**Screening silicon-doped crystals that contain selenium by change in volume per atom**

Among 12 silicon-doped crystals that contain selenium, we look for one with a change in volume per atom of -1.631 % ± 0.100 %. Candidates are calculated one by one with r2SCAN+rVV10 in the unnamed plane-wave code.

The table lists the distance to the site's neighbours of each candidate, taken from earlier calculations.

```
candidate,crystal structure,defect,mean distance to neighbours (Å)
Ga2In2Se3S,P3m1,"Si-doped, +1% biaxial strain in the (0001) plane, cell of 32 atoms",2.440
Ge3Sb2Se6,R3m,"Si-doped, cell of 33 atoms",2.779
Ga3InTeSe3,P3m1,"Si-doped, cell of 32 atoms",2.394
BiSb5Te6Se3,Cm,"Si-doped, cell of 30 atoms",2.774
ZnSe,wurtzite,"Si-doped, cell of 36 atoms",2.626
Cu3PSe4,Pmn2_1,"Si-doped, cell of 32 atoms",2.292
HgSe,P3_221,"Si-doped, cell of 24 atoms",2.541
InSe,R3m,"Si-doped, cell of 28 atoms",2.443
WSe2,P6_3/mmc,"Si-doped, cell of 24 atoms",2.399
GeSe,Pnma,"Si-doped, cell of 32 atoms",2.456
SnSe2,CdI2 type,"Si-doped, cell of 27 atoms",2.527
Cu2ZnSnSe4,I-42m,"Si-doped, cell of 32 atoms",2.382
```

Earlier results for silicon-doped crystals that contain selenium show that those with a larger distance to the site's neighbours mostly have a smaller change in volume per atom. This guides the choice.

The first calculation, for Si-doped ZnSe, gives a change in volume per atom of 1.539 %.

The value is too high. Moving to a larger distance to the site's neighbours, we take Si-doped Ge3Sb2Se6, whose distance to the site's neighbours is 2.779 Å, and obtain -1.571 %.

This crystal is the one that was looked for, so the search ends after two runs.